Target formation energy of TlSe (I4/mcm): scan over share of Se replaced by S

The aim was to find the share of Se replaced by S at which the formation energy of TlSe (I4/mcm) reached -0.352 eV/atom, within 0.001 eV/atom. This was answered with r2SCAN calculations in the unnamed plane-wave code. Only the settings 0, 25, 50, 75 and 100 % were available for the runs.

A first run at 100 % gave -0.344 eV/atom. With the first run already at the end of the available settings and its result too high, only one side was left to search. The run at 50 % followed and gave -0.356 eV/atom. A straight line through the last two runs reached the target at about 67 %. The nearest setting available, 75 %, gave -0.349 eV/atom. Between the neighbouring settings 50 % and 75 % the result passed through -0.352 eV/atom, but no available setting came within the tolerance. The closest result, -0.349 eV/atom, came from 75 %. A linear estimate put the crossing at about 64 %.